Volume per atom of Ti2AlCuO6 (R3) as a function of biaxial strain in the (0001) plane

The biaxial strain in the (0001) plane at which the volume per atom of Ti2AlCuO6 (R3) comes to 9.910 Å³, within 0.020 Å³, is sought. Calculations were performed with r2SCAN in the unnamed code. No settings other than -1.2, 0, +1.2 and +2.4 % were considered in the calculations.

The search is started at +2.4 %, where 10.070 Å³ is obtained. The next run used +1.2 %, which gave 9.921 Å³. This setting was chosen on the side indicated by physics, since stretching a crystal usually gives it more volume and the preceding value was too high. The target 9.910 Å³ is thereby reached within the tolerance, and no further runs were made.